The aim of this numerical experiment is to find, among 8 crystals of four elements, one whose effective hole mass is 1.2 mₑ within 0.1 mₑ. The effective hole mass is calculated with PBE in SIESTA 5.4.2, one candidate at a time. The crystal structures were taken from an earlier relaxation with PBEsol. The following table lists the minimum direct gap of each candidate, as known from earlier calculations.

| candidate | structure | minimum direct gap (eV) |
|---|---|---|
| Sc2GaBN4 | Pm | 1.847 |
| Y2AlGaAs4 | Cm | 0.707 |
| MgZn2CdS4 | Amm2 | 2.227 |
| ZnCdGe2O6 | R3 | 2.082 |
| ScAl2InO6 | R3 | 3.579 |
| Sc3AlInN5 | I4mm | 0.334 |
| Be3HgSe2S2 | R3m | 0.563 |
| BaHf2PbO6 | Amm2 | 3.929 |

For crystals of four elements, earlier results indicate that a larger minimum direct gap mostly comes with a larger effective hole mass, so the next candidate is picked accordingly.

The search starts with ZnCdGe2O6, whose effective hole mass is calculated to be 2.8 mₑ.

To bring the value down toward the target, a crystal with a smaller minimum direct gap is chosen next: Sc3AlInN5, at 0.334 eV, which gives 0.3 mₑ.

By a straight line through the last two results, the target lies near a minimum direct gap of 0.963 eV. Y2AlGaAs4 comes closest among the rest (0.707 eV) and gives 1.3 mₑ.

The crystal therefore matches the target within the tolerance and is the one the search was looking for.